To find where the mean nearest-neighbour distance of MoSe2 (P6_3/mmc) comes to 2.4945 Å, within 0.0008 Å, we vary the biaxial strain in the (0001) plane and calculate each setting with LDA in CP2K. Only the settings -3, -2, -1 and 0 % are available for calculation.

We start at 0 % and obtain 2.5108 Å. So far the result is too high, and physics points the way: stretching a crystal usually moves its atoms apart. The search therefore tries -2 % and obtains 2.4993 Å. A linear estimate places the target around -2.8 %. We take the nearest setting, -3 %, and obtain 2.4941 Å. This result lies close enough to the target of 2.4945 Å, and the search ends after three runs.

The table below lists every run described above, in the order we carried them out.

| strain (%) | mean nearest-neighbour distance (Å) |
|---|---|
| 0 | 2.5108 |
| -2 | 2.4993 |
| -3 | 2.4941 |